Of 11 crystals of space group C2, which reaches a band gap of 8.546 eV (tolerance 0.300 eV)? Each candidate is calculated in turn with r2SCAN+D3(BJ) in VASP. The crystal structures were relaxed beforehand with PBEsol.

Each candidate's mean atomic mass is already available:

```json
[
  {"candidate": "SiO2", "mean atomic mass (u)": 20.03},
  {"candidate": "InCuH2O2", "mean atomic mass (u)": 35.40},
  {"candidate": "Ga2Cd2BiSbS8", "mean atomic mass (u)": 67.96},
  {"candidate": "Si2GeO6", "mean atomic mass (u)": 24.98},
  {"candidate": "CO2", "mean atomic mass (u)": 14.67},
  {"candidate": "Ge2SeS3", "mean atomic mass (u)": 53.40},
  {"candidate": "Na5LiBr2Cl4", "mean atomic mass (u)": 35.29},
  {"candidate": "KInH2O2", "mean atomic mass (u)": 31.32},
  {"candidate": "Ge2Se3S", "mean atomic mass (u)": 69.04},
  {"candidate": "AlGaIn2As2P2", "mean atomic mass (u)": 67.27},
  {"candidate": "InHgH2O2", "mean atomic mass (u)": 58.24}
]
```

Among crystals of space group C2, those with a higher mean atomic mass have mostly had a smaller band gap in earlier results. The choice follows this trend.

Run 1: InCuH2O2. Result 0.000 eV. Being below the target, this result points to a crystal with a lower mean atomic mass. CO2, whose mean atomic mass is 14.67 u, gives 8.348 eV. The target was 8.546 eV, and this crystal meets it. Search stopped after two runs.